## Protocol: finding a chosen minimum direct gap within a set of crystals of three elements

The task is to find, among 13 crystals of three elements, one with a minimum direct gap of 1.31 eV ± 0.30 eV. Candidates are calculated one after another with GLLB-SC in GPAW. The structures used here had been relaxed beforehand with a different method, PBEsol.

For every candidate, the mean atomic mass is known in advance:

```
candidate                  mean atomic mass (u)
K2AuSb (Cmcm)                                99
HfSi4C5 (I-4)                                35
ZnHgS2 (R3m)                                 83
Si3Ge3N8 (Cc)                                30
Sc2AlN3 (Immm)                               26
HfGe5N8 (I-4)                                47
ScAlO3 (R32)                                 24
Zr3HfSe8 (P-43m)                             90
CdZnS2 (P-6m2)                               60
Sc2InN3 (P3m1)                               41
CsCaF3 (cubic perovskite)                    46
MgCdTe2 (P-4m2)                              98
YNbO4 (P2_1)                                 41
```

A guide for the search comes from earlier results for crystals of three elements. Within this group, a higher mean atomic mass mostly goes with a smaller minimum direct gap.

HfGe5N8 is calculated first, and its minimum direct gap is 2.72 eV. The value is too high, so the search turns to a higher mean atomic mass: CdZnS2, at 60 u, gives 1.66 eV. Because the last result exceeds the target, ZnHgS2 is taken next for its higher mean atomic mass of 83 u. Its result is 1.30 eV. The result matches the target of 1.31 eV within the tolerance, and this crystal is the one sought. The search ends after three runs.